# Exercise: the volume per atom of TaNbO5 (Immm) as a function of the pressure

For TaNbO5 (Immm), we look for the pressure at which the volume per atom comes to 13.729 Å³, allowing a deviation of 0.020 Å³. Each run uses AM05 in SIESTA. Calculations are available only at the following settings: 0, 1.5, 3 and 4.5 GPa.

Starting at 1.5 GPa, the calculation yields 13.692 Å³. Physics tells us that pressure lowers the volume per atom. With the current value too low, the search moves to 0 GPa, which gives 13.783 Å³. Since 0 GPa and 1.5 GPa are neighbours and their results straddle 13.729 Å³ without either falling within the tolerance, no available setting fits. The best we can do is 1.5 GPa, at 13.692 Å³. Drawing a straight line between the two results, the target is reached at about 0.9 GPa.